This section searches 15 crystals of space group I-4m2 that contain silicon for a density of states near the Fermi level of 0.72 states/eV per atom, with a tolerance of 0.03 states/eV per atom. The density of states near the Fermi level of each candidate is computed in turn with VASP 6.6.1 at the r2SCAN level.

For all candidates the mean atomic mass is known in advance. The values are:

```
candidate  mean atomic mass (u)
Si5Ge2C3                  32.17
Si5C                      25.41
TiSiN                     29.99
SiGe                      50.36
HfCoNiSi2                 70.46
Si3GeC2                   30.15
Si5GeC4                   26.11
SrScSi4                   40.82
TiSi                      37.98
ZrNiRuSi2                 61.43
PdSi                      67.25
Si2GeSnC2                 45.26
GaSi                      48.90
Si4C                      24.87
NbSi2C3                   30.85
```

For crystals of space group I-4m2 that contain silicon, earlier results indicate that the density of states near the Fermi level is mostly higher when the mean atomic mass is higher. This rule guided the next choice. SrScSi4 is calculated first. Its density of states near the Fermi level is 0.34 states/eV per atom. The value is below the target, and PdSi, with a higher mean atomic mass of 67.25 u, is tried next. It gives 0.50 states/eV per atom. Since the value is too low, the next candidate should have a higher mean atomic mass. HfCoNiSi2 (70.46 u) is chosen and gives 0.72 states/eV per atom. This is the crystal being searched for, and the search ends after three runs.